# Biaxial strain in the (0001) plane as a means of setting the volume per atom of In2O3 (R-3c)

At which biaxial strain in the (0001) plane does the volume per atom of In2O3 (R-3c) come to 13.139 Å³, to within 0.020 Å³? Calculations with PBE in VASP are used to answer this. Calculations are available only at the following settings: -1, 0, +1 and +2 %.

The search begins at 0 %, where the result is 13.277 Å³. So far the result is too high. It is known that stretching a crystal usually gives it more volume. The search therefore moves to -1 %, which yields 13.146 Å³. With this result inside the tolerance, the search is complete after two runs.